Finding the biaxial strain in the (11-20) plane that gives Si3N4 (P31c) the wanted band gap

The goal is a band gap of 4.793 eV for Si3N4 (P31c), within 0.003 eV. We vary the biaxial strain in the (11-20) plane and calculate each setting with RPBE in VASP 6.6.1. The crystal structures used here are relaxed beforehand with PBEsol. We pick the answer from -1, -0.5, 0, +0.5 and +1 %, because those are the only settings we can run.

We start at +0.5 % and get 4.787 eV. The result falls short, and a single run does not tell us which way to move. A run at +1 % gives 4.795 eV. That is close enough to the target of 4.793 eV, and the search ends.